Among 14 crystals of four elements, I looked for one with a minimum direct gap of 1.2 eV (within 0.1 eV), calculating candidates one by one with PBE+D3(BJ) in VASP.

The table below gives the mean nearest-neighbour distance of the candidates, taken from earlier calculations.

```
candidate,mean nearest-neighbour distance (Å)
MgZnH4O4 (C2/m),1.199
AsPTe2Se (R3m),2.743
Zr2Hf2SnS10 (P-3m1),2.553
Sb3AsTe5S (R3m),2.915
AgAuIBr (P3m1),2.804
ZrSn3Se6S2 (P3m1),2.673
WMo3TeSe7 (P3m1),2.547
In6Te3Se2S (Cm),2.732
BiSb3Te4Se2 (R3m),3.002
Bi5SbTe5Se4 (P3m1),2.996
BiSbS2I2 (Pmn2_1),2.772
CaScH2N (P-6m2),2.175
InB3As2N2 (Imm2),1.780
ZrHfI4Cl4 (P2),2.561
```

The choice of the next candidate is guided by earlier results for crystals of four elements, in which a larger mean nearest-neighbour distance mostly coincided with a smaller minimum direct gap.

The first candidate is ZrSn3Se6S2, with a calculated minimum direct gap of 0.9 eV. That is too low, so the next candidate should have a smaller mean nearest-neighbour distance: WMo3TeSe7, at 2.547 Å. It gave 1.2 eV. That matches the target of 1.2 eV, so this crystal is the one looked for.